Screening crystals that contain lithium by mean nearest-neighbour distance

Here we go through 10 crystals that contain lithium, calculating the mean nearest-neighbour distance of one at a time with MACE-MPA-0 in MACE 0.3.16, until one reaches 2.640 Å within 0.030 Å.

We already know the mean atomic mass of all candidates. It is listed here.

| candidate | mean atomic mass (u) |
|---|---|
| Li4Hf2WMoO12 (C2) | 42.83 |
| LiPb2BiO6 (P4/mmm) | 72.63 |
| Li4Au2SiSn (R3m) | 71.06 |
| LiMgPt4 (P-6) | 135.26 |
| LiNdSO (P4/nmm) | 49.81 |
| Li4Zn4As3P (P-43m) | 45.42 |
| LiAgGeO3 (Pmm2) | 39.24 |
| NaLiTi4O6 (P-3m1) | 26.45 |
| LiTiSe2 (P-3m1) | 53.19 |
| LiCuO (Cmme) | 28.83 |

The choice is guided by a trend seen in earlier results for crystals that contain lithium: a higher mean atomic mass mostly means a larger mean nearest-neighbour distance.

1. We start with Li4Zn4As3P, which gives 2.537 Å.
2. That falls short. A crystal with a higher mean atomic mass is next, namely LiTiSe2 at 53.19 u, giving 2.635 Å.

So this is the crystal that matches the target of 2.640 Å, and the search ends.